Goal: a minimum direct gap of 2.11 eV (within 0.01 eV) for K2Se (antifluorite), to be reached by adjusting the biaxial strain in the (001) plane. All runs used PBEsol in Quantum ESPRESSO. Runs were possible only at 0, +1.2, +2.4 and +3.6 %.

First run at +1.2 %: 2.24 eV. Too high. With only one point the direction was not known, so a second run followed at +3.6 %, giving 2.11 eV. The search ended here, since the result was inside the tolerance. Total: two runs.